Formation energy among crystals that contain indium

The aim is to identify, among 11 crystals that contain indium, a crystal with a formation energy within 0.040 eV/atom of -0.335 eV/atom. The formation energy is obtained with PBE in SIESTA for a single candidate at a time. The volume per atom of each candidate, known from earlier calculations, is listed in the table below.

\begin{tabular}{lrr}
\hline
candidate & structure & volume per atom (Å³) \\
\hline
AlGaIn2Sb4 & P3m1 & 33.65 \\
AlIn4SbAs6 & C222 & 29.92 \\
AlIn2Bi3 & P3m1 & 38.11 \\
Sc2AlGaIn2N6 & Cm & 13.92 \\
Ga3InSb2As2 & Amm2 & 28.87 \\
YAl2Ga2InN6 & Cm & 13.23 \\
BaInNi2Ge & I4mm & 22.00 \\
InPb & I-4m2 & 31.27 \\
In3Au2Pd2Sn & Pmm2 & 20.63 \\
In6Sb3As2P & Cm & 27.33 \\
Mg3GaInO6 & R3m & 12.41 \\
\hline
\end{tabular}

Within crystals that contain indium, earlier calculations show that a higher formation energy mostly accompanies a larger volume per atom. Candidates are chosen with this in mind.

For YAl2Ga2InN6, the first candidate, the calculation yields -0.856 eV/atom. The value lies below the target. The search therefore turns to In3Au2Pd2Sn, whose volume per atom of 20.63 Å³ is larger, and obtains -0.309 eV/atom. Its value lies within the tolerance, and this crystal is accordingly the one that was sought. The search required two runs.